Finding the biaxial strain in its plane that gave TaSe2 (single layer) a set minimum optical phonon frequency

Calculations with PET-OMat-S in UPET 0.3.1 were used to find the biaxial strain in its plane that brought the minimum optical phonon frequency of TaSe2 (single layer) to 137.05 cm⁻¹, within 0.50 cm⁻¹. We could run the calculations at -2, -1, 0, +1 and +2 %, and at no other settings.

Run 1 was made at 0 % and gave 135.08 cm⁻¹. Since the value was too low and one run gave no direction, the next run was placed at -1 %. Result: 137.04 cm⁻¹. That met the target within the tolerance. The search was closed after two runs.